Picking a crystal from films that contain sodium by its minimum direct gap

Using r2SCAN in the unnamed plane-wave code, we calculate the minimum direct gap of 9 films that contain sodium one by one until a value of 1.38 eV, within 0.10 eV, turns up. We start from the mean nearest-neighbour distance of each candidate, known from earlier calculations:

| candidate | crystal structure | film | mean nearest-neighbour distance (Å) |
|---|---|---|---|
| NaAlO2(11-20) | R-3m | 5.7 Å | 1.926 |
| NaAgCl2(001) | – | 11 Å, Na at the surface | 2.754 |
| KNaSe(110) | half-Heusler | 10.3 Å | 2.988 |
| NaNbO3(11-20) | R3c | 8.2 Å | 1.941 |
| Na3VO4(100) | I-42m | 10.0 Å | 1.904 |
| Na3Bi(110) | Fm-3m | 10.8 Å | 3.161 |
| BaNaP(10-10) | P-62m | 13.6 Å | 3.043 |
| Na3BiO4(100) | I-42m | 13.1 Å | 2.090 |
| NaIO4(001) | I4_1/a | 8.5 Å | 1.889 |

Earlier results for films that contain sodium show that those with a larger mean nearest-neighbour distance mostly have a smaller minimum direct gap. We use this to guide the choice.

Candidate one: BaNaP(10-10). Result: 0.88 eV. That's too low, so next is a crystal with a smaller mean nearest-neighbour distance: NaAgCl2(001), at 2.754 Å. It gives 3.73 eV. Following a straight line through the last two points, we look for a mean nearest-neighbour distance near 2.992 Å. That leads to KNaSe(110) (2.988 Å), with a result of 2.43 eV. The search ends here without a match. Going by the results so far and the rule that guided the search, the crystal we want should have a mean nearest-neighbour distance between 2.988 Å and 3.043 Å, but none of the untried candidates falls in that range. The closest result came from BaNaP(10-10), at 0.88 eV.